The task is to find, among 12 crystals with the cubic perovskite structure, a crystal whose Young's modulus is 111 GPa to within 1 GPa. Each candidate is calculated separately using GPAW with r2SCAN.

Earlier calculations already provide the formation energy of each candidate. I list these values here.

| candidate | formation energy (eV/atom) |
|---|---|
| KPbCl3 | -1.6362 |
| CsPbCl3 | -1.7652 |
| CsSnBr3 | -1.4799 |
| BaTiS3 | -1.9102 |
| CsSnCl3 | -1.6299 |
| CsCdBr3 | -1.5936 |
| TlPbI3 | -0.7549 |
| RbPbI3 | -1.2442 |
| KPbBr3 | -1.4652 |
| CsPbI3 | -1.3182 |
| CsPbBr3 | -1.5960 |
| CsGeI3 | -1.0585 |

Among crystals with the cubic perovskite structure, earlier results show that a higher formation energy mostly goes with a lower Young's modulus. I let this guide which candidate to try.

The first calculation, for CsPbI3, gives 20 GPa. Since the result is too low, I moved to CsPbCl3, whose formation energy is lower at -1.7652 eV/atom. The result is 28 GPa. The value is too low. So the next pick is BaTiS3, whose formation energy is lower, at -1.9102 eV/atom. It gives 111 GPa. With this result, I have found the crystal I was looking for, after three runs.